Target: an isotopically pure lattice thermal conductivity at 300 K of 63.16 W/(m K) for ZnO (wurtzite), within 0.30 W/(m K). Setting varied: biaxial strain in the (0001) plane. Method: PET-MAD-S 1.6 in UPET. Keep in mind that the calculations are available at -0.8, 0, +0.8 and +1.6 % and at no other settings.

A first calculation at 0 % returns 62.19 W/(m K). That is too low, and a single run does not tell us which way to move. A second run at +0.8 % gives 60.20 W/(m K). Since the last step went the wrong way, we go to the other side, to -0.8 %, and get 63.05 W/(m K). This falls inside the tolerance, so no further runs are needed. In total the search took three runs.

The table below lists all runs described above, in the order in which they were made.

```
strain (%)	lattice thermal conductivity at 300 K, single isotopes (W/(m K))
0	62.19
0.8	60.20
-0.8	63.05
```